Finding the strain along [100] under uniaxial stress that gives Hf2TiWO8 (Pmmm) a target volume per atom

Find the strain along [100] under uniaxial stress for which the volume per atom of Hf2TiWO8 (Pmmm) is 11.731 Å³, to within 0.005 Å³. The volume per atom comes from PBEsol calculations in VASP. The available settings are 0, +0.8, +1.6 and +2.4 %. There are no runs at any other setting.

The first calculation, at 0 %, yields 11.638 Å³. The value so far is too low. Since stretching a crystal usually gives it more volume, the next setting to try is +0.8 %, on the side that this points to. It gives 11.671 Å³.

A straight line through the last two runs reaches the target at about +2.25 %. The nearest available setting is +2.4 %, which gives 11.733 Å³. That is within the tolerance, so the search stops here.